The aim was to find the pressure at which the Drude plasma energy of Al3Pt2 (P-3m1) reached 5.62 eV, within 0.01 eV. Each run was an r2SCAN calculation in the unnamed plane-wave code. No runs were possible at settings other than 0, 5, 10 and 20 GPa.

The starting point was 0 GPa, where the value came out as 5.54 eV. Because the first run had already used an extreme setting and its value was too low, the search could only move in one direction. The next run used 10 GPa, which gave 5.69 eV. A straight line through the last two runs reached the target at about 5.3 GPa. The nearest available setting was 5 GPa, which gave 5.62 eV. This met the target within the tolerance. In all, three runs were made.